For TaVWN3 (Amm2), I searched for the strain along [001] under uniaxial stress that gives a transverse strain of 0.52 %, within 0.05 %. The runs used PBEsol in VASP 6.6.1. At the moment the only settings I can compute are -2.4, -1.2, +1.2 and +2.4 %.

Starting at -1.2 %, I got 0.26 %. The current value is too low. The relevant fact here is that a crystal that is stretched in one direction usually shrinks across it. Following it, the next setting is -2.4 %. That run gives 0.53 %. That is close enough to the target of 0.52 %, and I stopped there.